The task is to find the share of In replaced by Ga at which InSb (zinc blende) has a maximum zone-centre vibration frequency of 204.7 cm⁻¹, within 2.0 cm⁻¹. Calculations with WC in SIESTA provide the answer. For this task, you pick your runs from 0, 25, 50, 75 and 100 % and from nothing else.

Run one uses 0 % and returns 178.3 cm⁻¹. The first value is too low, and the setting behind it already lies at the edge of the range. The remaining candidates all lie on one side, and 50 % comes next. It yields 204.5 cm⁻¹. With this result the search is complete.